## What biaxial strain in the (10-10) plane gives InAs (wurtzite) the density we are after

The question was at which biaxial strain in the (10-10) plane the density of InAs (wurtzite) reaches 5.556 g/cm³, to within 0.008 g/cm³. I've tried to answer it with r2SCAN calculations in GPAW 26.7.0. I should mention that I'm limited to -0.8, 0, +0.8 and +1.6 %, and runs at any other setting aren't possible.

Starting at +0.8 %, I obtained 5.501 g/cm³. Because stretching a crystal usually lowers its density, a value that is too low tells you which side of the range to search. I therefore went to 0 % and got 5.558 g/cm³.

That falls within the tolerance, so no further runs were needed. Interpolating between the runs, exactly 5.556 g/cm³ would be reached at about +0.028 %.